The question here is which biaxial strain in the (0001) plane gives Li2GeTeO6 (R3) a density of 5.121 g/cm³, within 0.010 g/cm³. I calculated it with PET-OMat-S in UPET. The only settings available for runs are -1, 0, +1 and +2 %.

I began with 0 % and got 5.268 g/cm³. The result so far is too high. Since stretching a crystal usually lowers its density, I moved to +2 %, which gives 5.124 g/cm³. This run meets the target. The answer is +2 %, giving 5.124 g/cm³.